We calculate the band gap of Zr2HfGeO8 (I-4) with HSE06@PBE in GPAW 26.7.0 at several values of the biaxial strain in the (001) plane until it equals 6.147 eV within 0.008 eV. The geometries come from an earlier relaxation with PBEsol. The available settings are -1, -0.5, 0, +0.5 and +1 %, and no others.

At 0 %: 6.242 eV.
Too high, so a probe at +0.5 % follows and gives 6.199 eV.
A straight line through the last two runs reaches the target near +1.10 %. The nearest available setting, +1 %, gives 6.144 eV.
The target of 6.147 eV is met within the tolerance, and the search stops here.